# Biaxial strain in the (0001) plane and the in-plane stress of CuS (P6_3mc)

Calculations with r2SCAN+D3(BJ)-ATM in the unnamed plane-wave code are used to find the biaxial strain in the (0001) plane at which CuS (P6_3mc) attains an in-plane stress of −2.61 GPa, to within 0.30 GPa. Calculations are available only at the settings -2.4, -1.2, +1.2 and +2.4 %.

At +1.2 %, the initial run gives 1.49 GPa. It is known that more stretching needs more tensile stress. As the result so far is too high, the search moves to −1.2 %, where the value is −1.49 GPa.

By a linear estimate through the last two points, the target lies at about −2.1 %. The next run therefore uses −2.4 % and gives −2.82 GPa. The target of −2.61 GPa is thereby met within the tolerance, and the search ends after three runs.